Goal: a minimum direct gap of 1.452 eV for Rb2InAgCl6 (Fm-3m), within 0.009 eV, by varying the biaxial strain in the (001) plane. All runs use r2SCAN in VASP. Runs are possible only at -1.5, -1, -0.5 and 0 %.

The search starts at 0 % with a result of 1.522 eV. The value from the first run, made at an end of the range, is too high. The settings left all lie on one side. The next run uses -0.5 % and yields 1.477 eV.

A straight line through the last two runs reaches the target at about -0.78 %. The nearest available setting, -1 %, gives 1.433 eV. The target 1.452 eV lies between the results for the neighbouring settings -1 % and -0.5 %, but neither is within the tolerance. The closest is -1 %, with 1.433 eV. A straight line between the two results reaches the target at about -0.78 %.